Which pressure gives V2O5 (I4/mmm) a lattice parameter c of 7.947 Å? A deviation of up to 0.040 Å is accepted. The lattice parameter c is calculated with PBEsol in Quantum ESPRESSO 7.5. Calculations can be done for 0, 4, 8, 12 and 16 GPa and for no other setting.

Start at 12 GPa. This gives 8.198 Å.

The result is too high, and pressure usually shortens the lattice parameters. So 16 GPa is the next setting. It yields 7.967 Å.

Close enough to the target of 7.947 Å. The search ends after two runs.